The share of Si replaced by Ge is varied until the calculated distance to the site's neighbours of HfTi3Si4 (Pm) comes within 0.0020 Å of 2.6136 Å. All runs use PBE in GPAW. Calculations can be carried out only at the following settings: 0, 6.25, 12.5 and 25 %.

The initial run is made at 6.25 % and gives 2.6509 Å. Since the value is too high and its dependence on the setting is not yet known, a further run is made at 25 %. It gives 2.6633 Å. The direction of the last step was wrong. A run at 0 %, on the opposite side, yields 2.6139 Å. As this is within the tolerance of the target value, no further runs were made. The search required three runs.